# Finding the biaxial strain in the (11-20) plane for a set volume per atom in Si2GeC3 (P6_3mc)

The search varies the biaxial strain in the (11-20) plane until the volume per atom of Si2GeC3 (P6_3mc) matches 11.23 Å³ within 0.02 Å³, using GFN1-xTB in tblite 0.8.0. Only the settings -2.4, -1.6, -0.8 and 0 % are available for this search.

A first run at -1.6 % returns 11.34 Å³.

The current value is too high. It is known that stretching a crystal usually gives it more volume. This points the search to -2.4 %, and the run there gives 11.22 Å³.

With this result inside the tolerance, the search concludes after two runs.